Finding the strain along [11-20] under uniaxial stress that gives ZnCdTe2 (P3m1) a chosen volume per atom

The task is to find the strain along [11-20] under uniaxial stress at which the volume per atom of ZnCdTe2 (P3m1) reaches 32.827 Å³, within 0.020 Å³. Calculations with PBE in VASP 6.6.1 answer it. Only -3, -2, -1 and 0 % can be used. Other settings are not available for runs.

First run: at -2 %, the value is 32.548 Å³. So far the result is too low. Since stretching a crystal usually gives it more volume, the search moves to -1 %. That run gives 32.694 Å³. A linear estimate from the last two runs points to about -0.1 %. The closest setting that can be used is 0 %. The result there is 32.833 Å³. That is close enough to 32.827 Å³. No further runs are needed.